Shear strain between [0001] and [1-100] and the band gap of SiS2 (CdI2 type)

Calculations with LDA in FLEUR MaX-R8.1 were run to find the shear strain between [0001] and [1-100] that brings the band gap of SiS2 (CdI2 type) to 1.19 eV, within 0.01 eV. The crystal structures were relaxed with HSE06+D3 before these calculations. Runs are restricted to 0, +2.25, +4.5 and +6.75 %, and no intermediate settings can be computed.

A first run at 0 % results in 1.24 eV.

A value that is too high, from a first run at an extreme setting, leaves settings on one side only. Next in line was +4.5 %, which gave 1.19 eV.

This lies within the tolerance, and the search ends here.